A crystal with a mean nearest-neighbour distance of 2.3072 Å within 0.0300 Å is sought among 15 crystals of space group Imm2. The calculations, performed one candidate at a time, employ LDA in SIESTA. The table below lists the previously known mean atomic mass of each candidate.

| candidate | mean atomic mass (u) |
|---|---|
| Si3C2 | 21.7 |
| YScAlN3 | 33.8 |
| Nb3WTe8 | 123.6 |
| Ca3MgSe4 | 57.6 |
| Mg3TeSeS | 51.9 |
| Ti2SeS | 51.7 |
| In2BP3 | 55.6 |
| TiVMoN3 | 39.5 |
| Ga2BP3 | 40.5 |
| Ga2BAs2P | 55.2 |
| Al2BP3 | 26.3 |
| GaIn2Sb2As | 103.0 |
| Ta4NbWC2N4 | 90.0 |
| CoNiRuSi6 | 43.0 |
| Cd3Te2Se | 111.9 |

Among crystals of space group Imm2, previous calculations indicate that a higher mean atomic mass generally accompanies a larger mean nearest-neighbour distance, and the selection is made accordingly. Calculation of the mean nearest-neighbour distance of Si3C2, the first candidate, gives 1.9318 Å. The result being too low, the search proceeds to Ca3MgSe4, whose mean atomic mass of 57.6 u is higher. It returns 2.7492 Å. A linear estimate from the two most recent results suggests a mean atomic mass of approximately 38.2 u. The nearest remaining candidate is TiVMoN3, with 39.5 u, which yields 2.0500 Å. Drawing a straight line through the last two points, the target corresponds to a mean atomic mass near 46.2 u. Of those left, CoNiRuSi6 is closest at 43.0 u, and its result is 2.3091 Å. This identifies the crystal sought, and no further candidates need to be examined.